Ti3Nb2N5 (R-3m): the biaxial strain in the (10-10) plane that gives a chosen strain normal to the plane

The strain normal to the plane of Ti3Nb2N5 (R-3m) should reach -0.667 % within 0.100 %. The biaxial strain in the (10-10) plane is varied to find the point. Method: PET-OMAD-S, program: UPET. The available settings are -1.6, -0.8, +0.8 and +1.6 %. No others can be run.

At -0.8 %, the first calculation gives 0.711 %.

The result is too high. From physics, a crystal that is stretched in a plane usually gets thinner across it. That points to +1.6 % as the next setting. +1.6 % gives -1.378 %.

Drawing a straight line through the two latest runs points to about +0.78 %. So the next run is at +0.8 %, which gives -0.686 %.

This is close enough. The search is complete after three runs.